Sought here is the thickness of a film with (10-10) faces that gives CdTe (wurtzite) a minimum direct gap of 1.918 eV within 0.030 eV. The values come from HSE06@PBE in GPAW 26.7.0. Prior to these calculations, LDA was used to relax the structures. Sampling is restricted to 3.9, 7.9, 11.8 and 15.7 Å, with nothing in between.

With 11.8 Å as the starting point, the value is 2.025 eV. One point cannot show which way lowers the value, so a second run is made at 3.9 Å: 2.544 eV.

Moving away from the target calls for a reversal: 15.7 Å yields 1.928 eV. The target of 1.918 eV is met within the tolerance, and the search is complete after three runs.

Each run named in the text is listed here, earliest first.

| thickness (Å) | minimum direct gap (eV) |
|---|---|
| 11.8 | 2.025 |
| 3.9 | 2.544 |
| 15.7 | 1.928 |